Which of 12 crystals that contain rhenium has a density of states near the Fermi level of 0.780 states/eV per atom, within 0.020 states/eV per atom? We answer this one candidate at a time. Each calculation uses PBE in Quantum ESPRESSO 7.5.

Each candidate's mean nearest-neighbour distance was calculated before. The values are listed here.

| candidate | structure | mean nearest-neighbour distance (Å) |
|---|---|---|
| PdIrRe6 | P-6m2 | 2.698 |
| ReB2 | P6_3/mmc | 1.961 |
| ReWB | Fmmm | 2.365 |
| RePC | Pmm2 | 1.827 |
| BaSrMgReO6 | F-43m | 2.131 |
| NbReSi | P-62m | 2.544 |
| Li2ReMoO6 | R-3 | 1.966 |
| CoRePb2O6 | I4/m | 2.085 |
| ReMoB2 | I4_1md | 2.091 |
| YRu2ReSi2 | Cmmm | 2.561 |
| RhRe | P4/mmm | 2.695 |
| Ni4ReMo | C2/m | 2.537 |

We limit the rule to crystals that contain rhenium. For these, earlier results show that a larger mean nearest-neighbour distance mostly means a higher density of states near the Fermi level. The next candidate is chosen accordingly. First candidate: YRu2ReSi2, with a density of states near the Fermi level of 0.819 states/eV per atom. Too high. The next candidate needs a smaller mean nearest-neighbour distance. We take Ni4ReMo, at 2.537 Å. The result is 0.660 states/eV per atom. The value is too low. We choose NbReSi, whose mean nearest-neighbour distance is larger, at 2.544 Å. It returns 0.702 states/eV per atom. The search is complete, with no crystal found. The bounds on the mean nearest-neighbour distance are 2.544 Å and 2.561 Å. They come from the results so far together with the guiding rule. Every untried candidate lies outside them. The closest result belongs to YRu2ReSi2, at 0.819 states/eV per atom.